**Identifying a crystal with a specified band gap among crystals that contain nitrogen**

The question is which of 10 crystals that contain nitrogen has a band gap within 0.070 eV of 3.562 eV. HSE06@PBE calculations in GPAW are done for one candidate at a time. Before the calculations, the structures were relaxed using PBEsol. The table lists the mean atomic mass of the candidates, which is already available.

```
candidate     structure  mean atomic mass (u)
YAl4InN6             Cm                    33
In2BN3             P3m1                    47
Ga2InN3           I-4m2                    49
YGa5N6               Cm                    43
Mg2SiSnN4            Pc                    31
NaLiNb2N4          P2/m                    34
AlGa6InN8            Cm                    42
Mg3SiGe2P3N3       P31m                    32
Y3InN4             Pmmm                    55
Li3BN2         I4_1/amd                    10
```

Among crystals that contain nitrogen, a higher mean atomic mass has mostly gone together with a smaller band gap in earlier results, and the choice was made accordingly.

The search begins with AlGa6InN8, which gives 2.744 eV. Since the value is too low, the next candidate should have a lower mean atomic mass. Mg2SiSnN4 (31 u) is chosen and gives 3.527 eV. Mg2SiSnN4 gives 3.527 eV and meets the target after two runs.